### Screening crystals that contain ruthenium for a given formation energy

The aim is to find, among 11 crystals that contain ruthenium, one with a formation energy of -1.2767 eV/atom, within 0.0600 eV/atom. Candidates are calculated one after the other with PBEsol in VASP 6.6.1.

Previous calculations provide the following mean nearest-neighbour distance for the candidates.

```
candidate            mean nearest-neighbour distance (Å)
TaRuW (Amm2)                                      2.6678
ScTiRuBiO6 (R3)                                   1.9957
MnRuGe (P6_3/mmc)                                 2.4794
TiNb3Al2Ru6 (P-3m1)                               2.6473
RuW3 (Pm-3n)                                      2.5549
TiRu6Mo (P-6m2)                                   2.6552
RhRu (WC type)                                    2.6445
TiRu5W4 (P4/mmm)                                  2.6751
Ru2BiAsO6 (R3)                                    2.0349
Ru3WO8 (R-3)                                      1.9691
TiRuBi2O6 (P4/mmm)                                2.1088
```

The search is guided by earlier results for crystals that contain ruthenium, in which a larger mean nearest-neighbour distance mostly came with a higher formation energy.

Run 1: Ru2BiAsO6, with a formation energy of -0.9388 eV/atom.

Above target, so the next candidate is Ru3WO8, with a smaller mean nearest-neighbour distance of 1.9691 Å. It gives -1.3119 eV/atom.

The search ends with this crystal.